The task is to pick out, from 11 crystals that contain oxygen, a crystal whose density is 7.755 g/cm³ within 0.100 g/cm³. Candidates are run one after another with SevenNet-l3i5 in SevenNet 0.13.0. The table gives the mean atomic mass of every candidate, already known before the search.

```
candidate       structure  mean atomic mass (u)
KLaTi2O6             Amm2                    37
Mg4ZnCd2O7             Cm                    36
Hf2VWO8              C222                    60
TlCuO2           P6_3/mmc                    75
MgCoO2               Pmmm                    29
ZrHfTiGeO8            I-4                    43
CdSnO3                R32                    56
Zr2HfO6             P-3m1                    51
Ta3AgO8              Pmmn                    65
Sr2CuAuO4            C2/m                    62
Hf3Si2Ge2SnO16         C2                    46
```

Within crystals that contain oxygen, earlier results suggest that a higher mean atomic mass mostly means a higher density. Candidates picked with that in mind.

Run 1: KLaTi2O6, with a density of 4.983 g/cm³. The value is too low, so the next pick has a higher mean atomic mass. TlCuO2, with 75 u, gives 7.817 g/cm³. Match found: this is the crystal that was looked for. Search closed.